**Finding the strain along [0001] under uniaxial stress that gives LiIO3 (P6_3) a chosen volume per atom**

Aim: find the strain along [0001] under uniaxial stress at which LiIO3 (P6_3) has a volume per atom of 12.90 Å³, within 0.02 Å³. Method: PBEsol, run in VASP. The choice is restricted to -1, 0, +1 and +2 %.

Starting at -1 %, the value comes out at 12.70 Å³. 0 % is tried next because the value so far is too low and stretching a crystal usually gives it more volume. The result is 12.80 Å³.

On a linear estimate the target lies at about +1.0 %. The nearest setting that can be used is +1 %. It gives 12.91 Å³. This is close enough, and the search ends.